The share of Be replaced by Zn at which BeO (wurtzite) reaches a target volume per atom

At which share of Be replaced by Zn does the volume per atom of BeO (wurtzite) come to 7.73 Å³? We accept results within 0.30 Å³. The calculations use PBE in VASP 6.6.1. Only the following settings are possible for the runs: 0, 16.7, 50, 83.3 and 100 %.

At 100 %, the first run gives 12.41 Å³. The search started at one end of the range, and the result was too high. That leaves only the settings on one side. I chose 83.3 % for the next run. The result was 11.31 Å³. Fitting a straight line to the last two runs, we expect the target at about 29 %. We run at 16.7 %, as close as we can get. The result is 7.77 Å³. That is close enough to the target of 7.73 Å³. The search stops here.